At which biaxial strain in the (110) plane does the minimum direct gap of Ba2ZrTiO6 (P4/mmm) come to 2.238 eV, within 0.005 eV? The search answers this with AM05 calculations in SIESTA 5.4.2. These calculations start from structures relaxed with PBE. Calculations are available only at -2.4, -1.6, -0.8 and 0 %.

Run 1 is at 0 % and gives 2.217 eV. The first run used an extreme setting. Its value was too low. Only settings on one side remain. The next run uses -1.6 %. It gives 2.272 eV.

A linear estimate gives about -0.61 %. The run is made at -0.8 %, as close as the settings allow. The result is 2.241 eV. The target of 2.238 eV is reached within the tolerance. The search ends after three runs.